### Search over strain along [0001] under uniaxial stress for a wanted mean nearest-neighbour distance of Hg5Sn (R32)

What strain along [0001] under uniaxial stress brings the mean nearest-neighbour distance of Hg5Sn (R32) to 3.286 Å, within 0.004 Å? This was settled by calculations with PBE, using the unnamed code. The answer has to be looked for among -1.5, 0, +1.5 and +3 %, since runs are possible at these settings only.

The first run, at 0 %, gave 3.260 Å. The run so far gave a value that is too low, and stretching a crystal usually moves its atoms apart. This points towards +3 %, which was run next and gave 3.315 Å. The last two runs, joined by a straight line, reach the target at about +1.4 %. The run at +1.5 %, the nearest available setting, gave 3.284 Å. With this result the target of 3.286 Å is reached within the tolerance, and the search was ended after three runs.

The table below gives every run mentioned above, in the sequence in which it was carried out.

```
strain (%)  mean nearest-neighbour distance (Å)
0                                         3.260
3                                         3.315
1.5                                       3.284
```